Calculations with HSE03 in VASP, one candidate at a time, look for a band gap of 1.26 eV within 0.20 eV among 17 crystals of space group P3m1. Prior structure relaxation: PBEsol.

The candidates with their known mean atomic mass:

| candidate | mean atomic mass (u) |
|---|---|
| InAu2As2P | 114.9 |
| Cu2AuI3 | 117.5 |
| Al3AsPN | 33.5 |
| InAlSb2 | 96.3 |
| Zn3BeSeS3 | 47.5 |
| ScAlN2 | 25.0 |
| Al2InBN4 | 29.5 |
| MgZnHgS3 | 64.4 |
| Zn2SeS | 60.4 |
| Ga3As2P | 65.0 |
| Ga2AsP | 61.3 |
| GaAlN2 | 31.2 |
| In3AsP2 | 80.2 |
| AlIn3As3P | 78.4 |
| Cu2AuCl3 | 71.7 |
| BaBeTe2 | 100.4 |
| BaBeS2 | 52.6 |

Among crystals of space group P3m1, those with a higher mean atomic mass have mostly had a smaller band gap in earlier results, which guides the search. First candidate: Ga2AsP, 1.50 eV. The value is above the target, so the next candidate has a higher mean atomic mass. This is Ga3As2P (65.0 u), which gives 1.55 eV. The result for Ga3As2P runs against the rule of thumb, showing that more than mean atomic mass matters. The search continues. To lower the value, a candidate with a higher mean atomic mass was selected. Cu2AuCl3, with 71.7 u, gave 1.16 eV. Close enough to 1.26 eV, so this is the crystal sought.